The question for InN (rock salt) is this: at which pressure does its maximum zone-centre phonon frequency without LO shift come to 311.9 cm⁻¹, within 6.0 cm⁻¹? Calculations with PBE+rVV10L in VASP will tell us. The calculations, however, can be carried out only at 0, 3, 6 and 12 GPa, so any answer has to come from among these settings.

Our first run is made at 0 GPa and returns 264.9 cm⁻¹. A value that is too low at an end of the range tells us which way to go, since settings exist on one side only. The next step is 3 GPa, and this run gives 283.2 cm⁻¹. A linear estimate from the last two runs places the target near 7.7 GPa. The nearest setting we can use is 6 GPa, and there the calculation gives 298.8 cm⁻¹. We are moving in the right direction but have not gone far enough. Continuing to 12 GPa, we obtain 327.0 cm⁻¹. The neighbouring settings 6 GPa and 12 GPa give results on either side of the target of 311.9 cm⁻¹, yet neither falls within the tolerance. The closer of the two is 6 GPa, with 298.8 cm⁻¹, and a straight line between the two results would reach the target at about 8.8 GPa.